# The share of Ge replaced by Si at which GeS2 (P4_2/nmc) reaches a target density

For GeS2 (P4_2/nmc), we search for the share of Ge replaced by Si that gives a density of 3.224 g/cm³ within 0.050 g/cm³. The calculations use r2SCAN+D3(BJ) in VASP 6.6.1. Only the settings 0, 25, 50, 75 and 100 % are open to calculation.

The search begins at 75 %, where the result is 2.716 g/cm³. To find the direction from a value that is too low, we add a run at 50 %, which yields 2.959 g/cm³. A straight line through the two latest results crosses the target near 23 %. We therefore calculate at 25 %, the nearest setting, and get 3.196 g/cm³. This lies within the tolerance of the target, so the search ends.